# Locating a required mean nearest-neighbour distance among crystals that contain gallium

Among 13 crystals that contain gallium, a crystal with a mean nearest-neighbour distance of 2.493 Å, within 0.020 Å, is sought. Candidates are calculated one after another with PET-OMat-S+D3(BJ), using UPET 0.3.1.

For all candidates, the mean atomic mass is available beforehand, as listed below.

```
candidate            mean atomic mass (u)
Zn2AlGa3O8 (R-3m)                    35.4
Al3GaIn2P6 (Cm)                      47.2
GaCuTe2 (I-42d)                      97.1
AlGa2SbAs2 (I-4m2)                   73.0
GaIn3Sb4 (P-43m)                    112.7
Sc6Ga2InN9 (P-31m)                   36.1
Al3GaAg4Te4Se4 (C2)                  88.0
ScGaN2 (R-3m)                        35.7
AlGaInSb3 (Cm)                       96.1
Al7GaAs8 (P-4m2)                     53.6
AlGaIn2As3P (Cm)                     72.8
GaIn3Se2S2 (P3m1)                    79.5
AlGa2SbAs2 (P1)                      73.0
```

For crystals that contain gallium, the mean nearest-neighbour distance is mostly larger where the mean atomic mass is higher, according to earlier results. This relation informs the selection.

The first candidate is GaIn3Sb4, with a calculated mean nearest-neighbour distance of 2.740 Å.

Because the result lies above the target, the choice falls on a crystal with a lower mean atomic mass, namely GaIn3Se2S2 (79.5 u). The calculated value is 2.558 Å.

Joining the last two results by a straight line places the target near a mean atomic mass of 67.6 u. Among the candidates left, AlGaIn2As3P (72.8 u) is the closest, and its calculation yields 2.466 Å.

The result lies below the target. Moving to a higher mean atomic mass, the next candidate is AlGa2SbAs2 (I-4m2) (73.0 u), which gives 2.503 Å.

This crystal is therefore the one sought, and the search ends here.